The task is to find which of 12 crystals of space group I-42d reaches a band gap of 2.13 eV ±0.07 eV. Candidates are run one by one with PBE+D3(BJ) in SIESTA. Earlier calculations give the mean nearest-neighbour distance of each candidate:

| candidate | mean nearest-neighbour distance (Å) |
|---|---|
| ZnSnP2 | 2.4217 |
| CaGeN2 | 2.0242 |
| AgGaS2 | 2.3645 |
| AlAgS2 | 2.3373 |
| SiS2 | 2.1551 |
| AlAgSe2 | 2.4714 |
| AlAgTe2 | 2.6729 |
| LiBO2 | 1.6058 |
| AlCuSe2 | 2.4192 |
| ZnGeAs2 | 2.4714 |
| SnS2 | 2.4485 |
| MgZnO2 | 1.9616 |

Among crystals of space group I-42d, those with a larger mean nearest-neighbour distance have mostly had a smaller band gap in earlier results. That guides which candidate to try.

1. AlAgTe2 goes first and gives a band gap of 1.35 eV.
2. Too low. A smaller mean nearest-neighbour distance should help, so the next candidate is AlAgSe2, with a mean nearest-neighbour distance of 2.4714 Å. It gives 1.42 eV.
3. Fell short. Next, AgGaS2, whose mean nearest-neighbour distance is smaller at 2.3645 Å, gives 1.11 eV.
4. The result of AgGaS2 moved away from the target, so the mean nearest-neighbour distance is only part of the picture. As the value fell short of the target, SiS2, whose mean nearest-neighbour distance is smaller at 2.1551 Å, was calculated next and gave 2.59 eV.
5. A linear estimate from the last two points gives a mean nearest-neighbour distance of about 2.2202 Å. AlAgS2 (2.3373 Å) is nearest and gives 2.18 eV.

So this one matches 2.13 eV, and the search ends here.